## Finding a crystal with a given maximum zone-centre phonon frequency without LO shift among crystals of space group R-3m

The aim is to find, among 8 crystals of space group R-3m, one with a maximum zone-centre phonon frequency without LO shift of 639.21 cm⁻¹, within a tolerance of 70.00 cm⁻¹. The calculations use PBEsol in Quantum ESPRESSO and are done one candidate at a time.

We already have the mean nearest-neighbour distance of every candidate from earlier calculations. These values are:

| candidate | mean nearest-neighbour distance (Å) |
|---|---|
| LiSbTe2 | 2.9929 |
| Mg2ZnCdO4 | 2.1503 |
| SrSi2 | 2.6957 |
| Ca2NCl | 2.5427 |
| ZnCN2 | 1.4649 |
| Zr2PC | 2.4218 |
| ScAuTe2 | 2.6382 |
| LiN3 | 1.4425 |

The choice is guided by what earlier results show for crystals of space group R-3m: where the mean nearest-neighbour distance is larger, the maximum zone-centre phonon frequency without LO shift is mostly lower. Starting with Ca2NCl, we obtain 431.93 cm⁻¹. Since the value falls short of the target, Zr2PC was taken next because of its smaller mean nearest-neighbour distance of 2.4218 Å. The result is 521.76 cm⁻¹. From a linear estimate based on the last two results, the target should lie at a mean nearest-neighbour distance of roughly 2.2637 Å. We take Mg2ZnCdO4, whose mean nearest-neighbour distance of 2.1503 Å is nearest, and get 595.90 cm⁻¹. So this is the crystal that was looked for, and no further candidates need to be checked.